Tuning GaAs (zinc blende) to a wanted shortest interatomic distance by varying the pressure

We want the pressure at which GaAs (zinc blende) has a shortest interatomic distance of 2.453 Å, give or take 0.005 Å. The runs below use LDA in the unnamed plane-wave code. You can't pick an arbitrary value here. Runs are possible only at -2, -1, 0, 0.9, 2.1, 4.5, 9, 15, 22.5 and 30 GPa.

A first calculation at 0 GPa comes out at 2.426 Å.

The value so far is too low. Since pressure usually brings the atoms closer together, the next setting to try is -2 GPa, and that gives 2.450 Å. The result is within the tolerance around the target, which ends the search after two runs.